### Searching crystals that contain sodium for a target volume per atom

Which of 12 crystals that contain sodium has a volume per atom of 9.405 Å³, within 0.700 Å³? The volume per atom is calculated with r2SCAN in the unnamed code, one candidate at a time.

Known mean atomic masses of the candidates:

```json
[
  {"candidate": "Na3VO4 (I-42m)", "mean atomic mass (u)": 22.99},
  {"candidate": "Na6S5O (P31m)", "mean atomic mass (u)": 26.19},
  {"candidate": "KNaMnCl6 (P312)", "mean atomic mass (u)": 36.64},
  {"candidate": "Na2MoO4 (spinel)", "mean atomic mass (u)": 29.42},
  {"candidate": "Na2Br3 (R-3c)", "mean atomic mass (u)": 57.14},
  {"candidate": "Na2LiRh3O6 (C2/m)", "mean atomic mass (u)": 38.14},
  {"candidate": "Na3NbSe4 (I-43m)", "mean atomic mass (u)": 59.72},
  {"candidate": "NaCa2Sb3O10 (P4/mmm)", "mean atomic mass (u)": 39.28},
  {"candidate": "NaLi3H8N4 (C2)", "mean atomic mass (u)": 6.74},
  {"candidate": "NaSiSn (P4/nmm)", "mean atomic mass (u)": 56.59},
  {"candidate": "Na2AlGaS4 (I-4)", "mean atomic mass (u)": 33.87},
  {"candidate": "NaMoSO (R3m)", "mean atomic mass (u)": 41.75}
]
```

In earlier results for crystals that contain sodium, those with a higher mean atomic mass mostly have a larger volume per atom. The choice of candidate follows this trend.

1. The search starts with NaMoSO, which gives 13.635 Å³.
2. Too high, so the search moves to a lower mean atomic mass and takes Na2AlGaS4 (33.87 u), which yields 22.614 Å³.
3. For Na2AlGaS4, the result moved away from the target. The mean atomic mass is only a rough guide, and another candidate comes next. A lower mean atomic mass should lower the result, so NaLi3H8N4 (6.74 u) follows and gives 8.915 Å³.

With this result, the crystal sought is found after three runs.